At which biaxial strain in the (11-20) plane the Fermi velocity of IrTe2 (CdI2 type) comes to 5.847 ×10⁵ m/s, within 0.020 ×10⁵ m/s, is settled here by calculations with r2SCAN in VASP. Before these calculations, all structures were relaxed with r2SCAN+D3(BJ). Only the settings -1.5, -0.75, 0, +0.75 and +1.5 % were available for the runs.

The first run, at 0 %, gives 5.993 ×10⁵ m/s. The value is too high. Which way to move is not yet known from one run, so −1.5 % is tried next and gives 6.205 ×10⁵ m/s. Drawing a straight line through the last two results puts the target at about +1.03 %, so the next run is at +0.75 %, the nearest setting available. It gives 5.835 ×10⁵ m/s. Here the tolerance is met, and the search stops after three runs in total.

Gathered here, in order of execution, are all the runs discussed in the preceding paragraphs.

\begin{tabular}{lr}
\hline
strain (\%) & mean Fermi velocity (×10⁵ m/s) \\
\hline
0 & 5.993 \\
-1.5 & 6.205 \\
0.75 & 5.835 \\
\hline
\end{tabular}